### Which of the crystals that contain sulfur has the wanted minimum direct gap

We now ask which of 8 crystals that contain sulfur has a minimum direct gap of 2.876 eV, within 0.090 eV. The minimum direct gap is calculated with mBJ in VASP, one candidate at a time. The crystal structures used here had been relaxed beforehand with r2SCAN. Below, the candidates are listed with their mean atomic mass, which we know beforehand.

```
candidate          mean atomic mass (u)
Zn2BeSeS2 (I-4m2)                  47.1
PbS (NiAs type)                   119.6
ZnAlInTe2S2 (C2)                   75.2
Al2Cu2TeS3 (C2)                    50.6
TlAgS (Pnma)                      114.8
KLaSiS4 (P2_1/m)                   47.8
MgAg2SnTe3S (Cc)                   96.7
Ga2CdS4 (spinel)                   54.3
```

Among crystals that contain sulfur, a higher mean atomic mass has mostly gone together with a smaller minimum direct gap in earlier results. This helps us decide which candidate to try next.

We begin with Al2Cu2TeS3, which gives 1.894 eV. The result is below the target. We therefore choose a candidate with a lower mean atomic mass, namely Zn2BeSeS2 at 47.1 u, and obtain 3.755 eV. This is too high, so we turn to a crystal with a higher mean atomic mass: KLaSiS4, whose mean atomic mass is 47.8 u. It gives 2.955 eV. This crystal is the one we were looking for, so the search ends here.